The aim is to find the biaxial strain in the (100) plane at which the density of GaInAsP (Pm) reaches 5.13 g/cm³, within 0.01 g/cm³. Calculations with PET-MAD-S 1.6+D3(BJ) in UPET are used to answer this. Runs can be carried out at -1.2, 0, +1.2 and +2.4 %, and at no other settings.

The search begins at 0 %, where the result is 5.07 g/cm³.

It is known that stretching a crystal usually lowers its density. With the current value too low, the search therefore continues at −1.2 %, where the result is 5.13 g/cm³.

Since the target of 5.13 g/cm³ is met within the tolerance, the search stops here.